We seek the pressure at which CaSi2 (R-3m) has a lattice parameter c of 15.60 Å, to within 0.01 Å. The answer comes from PBEsol calculations run in VASP. The accessible settings are limited to 0, 1, 2 and 4 GPa.

A first run at 0 GPa gives 15.68 Å. The value so far is too high. It is known that pressure usually shortens the lattice parameters. The next run therefore uses 2 GPa, which gives 15.52 Å. The last two runs define a straight line that meets the target at roughly 1.0 GPa. The setting 1 GPa lies closest to this. It gives 15.60 Å. This lies within the tolerance of the target, and the search ends.